**The minimum direct gap of crystals of space group P4/mmm and a search for a target value**

The question is which of 15 crystals of space group P4/mmm has a minimum direct gap of 0.988 eV, within 0.100 eV. The minimum direct gap is calculated for one candidate at a time, with r2SCAN in VASP 6.6.1.

The formation energy of every candidate is known from earlier calculations. It is shown below.

```
candidate   formation energy (eV/atom)
Cd2AgCCl                        0.1939
CaYAsS                         -2.1011
YMgNO                          -2.3544
Sr3Hf2SnO9                     -3.3123
Ca2HfTiO6                      -3.4872
CsNb2BiO7                      -2.4720
Sc5InN6                        -1.8202
Sr3HfSn2O9                     -2.8990
LaLu2YO6                       -3.2635
YScN2                          -2.0351
RbHf2InO6                      -2.8337
Cs2BaV4O12                     -2.7237
Ba2Sn3PbO9                     -2.1934
WTeO6                          -1.5724
KLaHf2O6                       -3.6487
```

For crystals of space group P4/mmm, earlier results link formation energy and minimum direct gap. When the formation energy is higher, the minimum direct gap is mostly smaller. This guides the search.

We start with Sr3HfSn2O9. The calculation gives 3.147 eV. This result is too high. A crystal with a higher formation energy is tried next. That is WTeO6, with a formation energy of -1.5724 eV/atom. It gives 1.978 eV. This is above the target. A higher formation energy should help. Cd2AgCCl has a formation energy of 0.1939 eV/atom, and its result is 1.035 eV. This is within the tolerance of the target. This crystal is the one we were looking for.